We look for the strain along [010] under uniaxial stress that brings the mean nearest-neighbour distance of BaTiO3 (Amm2) to 2.060 Å. A deviation of 0.001 Å is allowed. The method is PBEsol, in VASP. The available settings are 0, +1, +2 and +3 %, and no others.

Start at 0 %. The result is 2.071 Å. The first run sat at an end of the range. Its value was too high. So only the settings on one side are left. We try +2 % next and get 2.060 Å. Result: +2 % gives 2.060 Å. This is close enough to 2.060 Å. In total, two runs were made.